The aim was to find the biaxial strain in the (110) plane at which Ba2ZrHfO6 (P4/mmm) has a mean nearest-neighbour distance of 2.2337 Å, to within 0.0020 Å, using SCAN calculations in VASP 6.6.1. Calculations are available only at -2.4, -1.6, -0.8 and 0 %, so the answer is limited to these settings.

The search began at 0 %, where the value is 2.2532 Å. The value so far is too high, and since stretching a crystal usually moves its atoms apart, the next run moved to −0.8 %, which gave 2.2443 Å. A linear estimate from the last two runs points to about −1.75 %. We used −1.6 %, as near to this as possible, and found 2.2326 Å. The target, 2.2337 Å, is thus reached within the tolerance after three runs, and the search ends.

All of these runs are collected in the following table in the order in which they were carried out.

| strain (%) | mean nearest-neighbour distance (Å) |
|---|---|
| 0 | 2.2532 |
| −0.8 | 2.2443 |
| −1.6 | 2.2326 |